Task: search 16 crystals of three elements for a Debye temperature of 420.3 K within 20.0 K, running MACE-MPA-0 in MACE 0.3.16 for one candidate at a time.

The mean atomic mass of each candidate is already known:

| candidate | mean atomic mass (u) |
|---|---|
| GdGa3O6 (R3) | 46.24 |
| FeCu3Sb2 (P4mm) | 81.67 |
| V3CN2 (Amm2) | 32.14 |
| AuPd5C2 (C2) | 94.14 |
| SiGe2Pb (Pmm2) | 95.14 |
| ZrHfN2 (P4/mmm) | 74.43 |
| AlGaMo6 (Pm-3) | 84.05 |
| Ga4SnO8 (C2/m) | 40.43 |
| CdCu2Sn (P-6m2) | 89.55 |
| In2Ni3Au (P-3m1) | 100.45 |
| TiFe2C (Heusler) | 42.89 |
| MnFe2Pd (P-6m2) | 68.26 |
| Al4PN3 (P-43m) | 22.62 |
| Hf3CN2 (Immm) | 95.92 |
| Ge3Sn5Pb4 (P3m1) | 136.69 |
| Fe4PdRu (Cmmm) | 71.81 |

Earlier results for crystals of three elements show mean atomic mass and Debye temperature mostly moving in opposite directions: a higher mean atomic mass, a lower Debye temperature. The next candidate is chosen accordingly.

We start with Al4PN3: 696.9 K.

Too high, so the next pick has a higher mean atomic mass: Fe4PdRu, 71.81 u, giving 333.3 K.

Linear estimate from the last two results: a mean atomic mass of about 60.04 u. The closest remaining candidate is MnFe2Pd, at 68.26 u. It gives 331.0 K.

Against the rule of thumb, MnFe2Pd lands further from the target. Clearly mean atomic mass alone does not decide, and we continue. Since the value is too low, GdGa3O6 follows, its mean atomic mass being lower at 46.24 u. It yields 440.1 K.

Its value matches 420.3 K within the tolerance, so this is the crystal looked for.